In this exercise we ask at which strain along [110] under uniaxial stress the uniaxial stress of Si2GeC (P-4m2) reaches -1.9 GPa, within 0.2 GPa. We answer it with LDA calculations in VASP 6.6.1. Keep in mind that results can be obtained for -1.6, -0.8, +0.8 and +1.6 % only, so those are the settings we can check.

The first run, at +0.8 %, gives 1.2 GPa. So far the result is too high. Here it helps that more stretching needs more tensile stress. Following that, we move to -1.6 %, which gives -2.3 GPa. With the target between the values at -1.6 % and +0.8 %, we choose -0.8 % next. This gives -1.2 GPa. The target of -1.9 GPa lies between the results for -1.6 % and -0.8 %, which are neighbours among the available settings, but neither result is within the tolerance. The closest is -1.6 %, with -2.3 GPa. A straight line between the two results would reach the target at about -1.31 %.